# Matching a target work function within a set of films with (010) faces that contain silver

The task is to pick, from 8 films with (010) faces that contain silver, a crystal whose work function is 4.56 eV, within 0.08 eV. The work function is computed with PBE in Quantum ESPRESSO, one candidate after another. Earlier calculations give the mean nearest-neighbour distance for every candidate, listed below.

```
candidate,crystal structure,film,mean nearest-neighbour distance (Å)
Ca4CdAgSi2(010),–,"8 Å, Cd at the surface",2.8548
AgW2(010),Fmmm,4.4 Å,2.5977
InAgSn(010),Cm,6.4 Å,2.9816
CuAgS2(010),P2_1/c,4.8 Å,2.2513
Ag2PdO2(010),Immm,4.6 Å,2.1532
Ca2AgSi(010),–,"8 Å, Ag at the surface",2.8085
CoCu3Ag(010),Imm2,3.7 Å,2.5231
Ca4AgAuSi2(010),–,"8 Å, Au at the surface",2.7937
```

To choose the next candidate, it helps that for films with (010) faces that contain silver a larger mean nearest-neighbour distance has mostly gone with a smaller work function in earlier results. I started with Ca4CdAgSi2(010), whose work function comes out as 2.92 eV. Since the result is too low, I moved to a crystal with a smaller mean nearest-neighbour distance, namely CuAgS2(010) (2.2513 Å), which gives 5.79 eV. Fitting a straight line to the last two results suggests a mean nearest-neighbour distance of about 2.5099 Å. Among the remaining candidates, CoCu3Ag(010) (2.5231 Å) is nearest, and it gives 4.56 eV. That is within tolerance, so this crystal is the answer to the search.